We used UPET with PET-MAD-S 1.6 to work out which strain along [001] under uniaxial stress gave NiPdGe2 (Pmn2_1) a mean nearest-neighbour distance of 2.4179 Å, allowing 0.0005 Å either way. Only the settings -1, 0, +1 and +2 % are admissible for the calculations.

The first run, at 0 %, gave 2.4147 Å. At this point the value was too low. We knew that stretching a crystal usually moves its atoms apart, so we moved to +1 %, which gave 2.4181 Å. This result was close enough to the target of 2.4179 Å, and the search ended after two runs. For exactly 2.4179 Å, interpolating between the runs gave a setting of about +0.94 %.